Among 11 crystals that contain indium, we look for one with a minimum optical phonon frequency of 133.9 cm⁻¹ within 4.0 cm⁻¹, calculating the minimum optical phonon frequency with r2SCAN in the unnamed code for one candidate at a time.

The table below collects the volume per atom of every candidate from earlier calculations.

| candidate | structure | volume per atom (Å³) |
|---|---|---|
| AlGaIn2Sb4 | P3m1 | 32.162 |
| Al2In3SbP4 | Cm | 25.203 |
| Sc3InN4 | P4/mmm | 11.713 |
| GaInCu2O4 | P-3m1 | 12.265 |
| Al3GaIn2P6 | P3m1 | 22.162 |
| AlGaIn2As4 | Cm | 25.480 |
| AlGa2In2Sb5 | R3m | 31.508 |
| Al3GaIn2N6 | P3m1 | 12.225 |
| AlGa2In2P5 | I-4m2 | 22.386 |
| YV2InO8 | I-4 | 11.369 |
| CuInS2 | R3m | 21.245 |

Earlier results for crystals that contain indium show that those with a larger volume per atom mostly have a lower minimum optical phonon frequency. This guides the choice of candidates.

The first candidate is AlGaIn2As4, and its minimum optical phonon frequency comes out as 48.3 cm⁻¹.

The value falls short of the target, so we move to YV2InO8, whose volume per atom of 11.369 Å³ is smaller. It gives 134.1 cm⁻¹.

The value lies within the tolerance, so this is the crystal in question and no further candidates need checking.